**Determination of the biaxial strain in the (001) plane that yields a target strain normal to the plane in YNiBi (half-Heusler)**

At which biaxial strain in the (001) plane does the strain normal to the plane of YNiBi (half-Heusler) come to −1.3 %, within 0.1 %? This is determined from PBEsol calculations carried out in VASP. Runs can be performed at -3, -1.5, +1.5 and +3 % and at no other settings.

Starting at −1.5 %, the calculation returns 0.7 %. The current value is too high. It is known that a crystal that is stretched in a plane usually gets thinner across it. The search therefore moves to +3 %, which yields −1.3 %. The target, −1.3 %, is thus reached within the tolerance after two runs.